Worked example: which share of P replaced by As yields the wanted Debye temperature for MgSiP2 (I-42d)

We want the share of P replaced by As at which MgSiP2 (I-42d) has a Debye temperature of 466.22 K. A deviation of up to 7.00 K is acceptable. The calculations use PET-OMat-S in UPET. The calculations are limited to the settings 0, 25, 50, 75 and 100 %.

At 25 %, the calculation gives 413.42 K. That is too low. A single point does not show the trend. A run at 50 % gives 383.25 K.

We moved away from the target. The next setting, 0 %, lies on the other side. There we get 462.31 K. This lies within the tolerance, so we are done.